### A search for a target lattice parameter a of PtSe2 (single layer) by adjusting the share of Se replaced by S

Using PBE in Quantum ESPRESSO, we search for the share of Se replaced by S that gives PtSe2 (single layer) a lattice parameter a of 3.6925 Å, within 0.0090 Å. The choice is limited to 0, 33.3, 66.7, 83.3 and 100 %, because runs were possible only at these settings.

We start at 100 %, which gives 3.5733 Å. With the first run at the limit of the range and its value too low, only the settings on the far side were left to try. 66.7 % came next and gave 3.6281 Å. A linear estimate based on the last two runs points to about 28 %. We therefore run at 33.3 %, the closest available setting, and obtain 3.6869 Å. This meets the target within the tolerance, which ended the search.